Goal: a mean nearest-neighbour distance of 2.1383 Å (within 0.0010 Å) for Sr2HfTiO6 (P4/mmm), reached by changing the pressure. Calculations were done with PET-OMat-S in UPET. Calculations could be set up at 0, 1.5, 3, 4.5 and 6 GPa and at no other settings.

The first run, at 0 GPa, gave 2.1531 Å. Because pressure usually brings the atoms closer together and the last result was too high, the next setting followed directly: 3 GPa. Its run gave 2.1411 Å. The change was in the right direction and not large enough, so the next run went further, to 6 GPa, giving 2.1299 Å. Since the target fell between the values at 3 GPa and 6 GPa, we tried 4.5 GPa, which lies between them, and got 2.1354 Å. The search ended without a match. The target of 2.1383 Å lay between the results for 3 GPa and 4.5 GPa, which are adjacent settings, yet both missed the tolerance. 3 GPa came closest at 2.1411 Å. Linear interpolation put the target at about 3.7 GPa.